**The share of P replaced by As at which MgGeP2 (I-42d) reaches the lattice parameter c I was after**

For MgGeP2 (I-42d), I searched for the share of P replaced by As that sets its lattice parameter c to 11.053 Å, within 0.020 Å, using PBEsol in the unnamed plane-wave code. I could only run the calculations at 0, 25, 50, 75 and 100 %, so the answer has to come from those settings.

I began with 25 %, which gives 10.664 Å. Since the value is too low and one run cannot show the direction, I added a run at 0 %. It gives 10.548 Å. That step went the wrong way, so I tried 50 %, on the other side. It gives 10.804 Å. The linear estimate from the last two runs is about 99 %. The nearest setting I can use is 100 %, which gives 11.042 Å. This is within the tolerance, so the search is over.